For ZrO2 (fluorite), what pressure gives a density of 6.300 g/cm³ within 0.008 g/cm³? Calculations with rigid-ion Morse, done in LAMMPS, will tell us. Keep in mind that the search is limited to the settings 0, 2, 4 and 6 GPa, because runs can only be carried out at these.

We begin at 0 GPa and obtain 6.196 g/cm³.

The result so far is too low. Since pressure raises the density, the next setting should lie on the side that corrects this, so we ran 4 GPa, which gave 6.276 g/cm³.

A linear estimate from the last two runs puts the target at roughly 5.2 GPa. The nearest setting available is 6 GPa, and the run there yields 6.314 g/cm³.

Here the search stops without success. Settings 4 GPa and 6 GPa sit next to each other, and their results fall on either side of 6.300 g/cm³, but neither is close enough. The nearer one is 6 GPa, which gave 6.314 g/cm³. Drawing a straight line between the two results puts the target at roughly 5.3 GPa.